## Pressure as a means of setting the mean nearest-neighbour distance of TiSi2 (Fddd)

At which pressure does the mean nearest-neighbour distance of TiSi2 (Fddd) reach 2.4974 Å, within 0.0030 Å? This was determined by SevenNet-l3i5 calculations in SevenNet 0.13.0. Only the following settings can be computed: 0, 4, 8, 12 and 16 GPa.

At 0 GPa, the initial calculation yields 2.5400 Å. The result up to this point is too high. Given that pressure usually brings the atoms closer together, the setting 4 GPa is taken next, and it gives 2.5244 Å. Fitting a straight line to the two most recent points suggests about 10.9 GPa. The closest setting that can be used is 12 GPa, where the result is 2.4964 Å. The tolerance is satisfied with this run, which concludes the search after three runs.